Target band gap in crystals of space group Pm

Which of 13 crystals of space group Pm has a band gap of 1.5 eV, within 0.1 eV? The band gap is calculated with r2SCAN in VASP, one candidate at a time. These calculations start from structures already relaxed with PBEsol.

The table lists the mean atomic mass of each candidate, which is already known:

```
candidate   mean atomic mass (u)
KInH2O2                    31.32
Ca2TeSeO6                  38.27
AlGa2InP4                  50.64
AlGaAsP                    50.65
ZrTi2TaSi4                 60.03
AlIn3N4                    53.43
NiAg2Sn                    98.29
ZrHf2GeO8                  54.07
TaNbCN                     74.97
CsNaH2O2                   31.65
Ta3VO10                    53.84
Ga2In2As3N                 75.98
Zr4HfTiN6                  56.27
```

Earlier work on crystals of space group Pm links mean atomic mass to band gap. A higher mean atomic mass mostly comes with a smaller band gap. The choice of candidates follows this. First comes TaNbCN. The calculated band gap is 0.0 eV. Too low. Next comes AlIn3N4, whose mean atomic mass is lower at 53.43 u. Its result is 0.8 eV. A linear estimate from the last two results points to a mean atomic mass of about 34.58 u. The closest candidate left is CsNaH2O2, with 31.65 u. Its result is 3.0 eV. A straight line through the two latest results hits the target at a mean atomic mass of roughly 46.50 u. The best match left is AlGa2InP4 with 50.64 u. Its value is 1.6 eV. This is within the tolerance. The search is complete.